The aim is to find the pressure at which W3MoO12 (I4mm) attains a volume per atom of 13.64 Å³, to within 0.04 Å³. Calculations with MACE-MPA-0 in MACE provide the answer. Only the settings 0, 3, 6 and 12 GPa enter the calculations, so the answer must come from among them.

We begin at 0 GPa and obtain 14.50 Å³. The search now has a value that is too high. Because pressure lowers the volume per atom, it turns to 3 GPa, and this run produces 14.23 Å³. From the last two runs, a linear estimate gives about 9.6 GPa. The nearest setting we can use is 12 GPa, which yields 13.62 Å³. With this result inside the tolerance, the search concludes.